# Search among crystals that contain gallium for a given minimum direct gap

Goal: among 12 crystals that contain gallium, find one with a minimum direct gap of 2.717 eV within 0.200 eV. The minimum direct gap is computed with mBJ in VASP for one candidate after another. Structural relaxation was done separately, with PBEsol, before the calculations reported here. The mean atomic mass of each candidate is known in advance, as listed here.

| candidate | structure | mean atomic mass (u) |
|---|---|---|
| GaAlP2 | P-4m2 | 39.66 |
| Sc5GaInN7 | Cm | 36.24 |
| AlGa4P5 | I-4 | 46.07 |
| AlGaInAs3 | P3m1 | 72.72 |
| Mg2Ga3InO8 | R-3m | 35.76 |
| AlGaIn2As4 | R3m | 78.25 |
| Ga2CdO4 | Cc | 45.12 |
| Ga2InP3 | R3 | 57.86 |
| GaInN2 | P3m1 | 53.14 |
| GaIn3O6 | Pm | 51.02 |
| AlGaO3 | R32 | 28.94 |
| NbGaO4 | Cmmm | 37.77 |

Earlier results for crystals that contain gallium show that those with a higher mean atomic mass mostly have a smaller minimum direct gap. This relation guides the choice among the candidates.

1. The first candidate is AlGaO3, with a minimum direct gap of 6.167 eV.
2. That is too high, so the next candidate should have a higher mean atomic mass. I chose Ga2InP3, whose mean atomic mass is 57.86 u. It gives 1.940 eV.
3. The straight line through the last two results meets the target near a mean atomic mass of 52.54 u, so I ran GaInN2, whose mean atomic mass of 53.14 u is the closest left. It gives 1.437 eV.
4. This is against the rule of thumb: GaInN2 lies further from the target than before. Other factors besides mean atomic mass play a part, so I keep searching. Since the result is below the target, I picked a crystal with a lower mean atomic mass: NbGaO4, at 37.77 u. It gives 2.651 eV.

This is the crystal I was looking for, so the search ends here.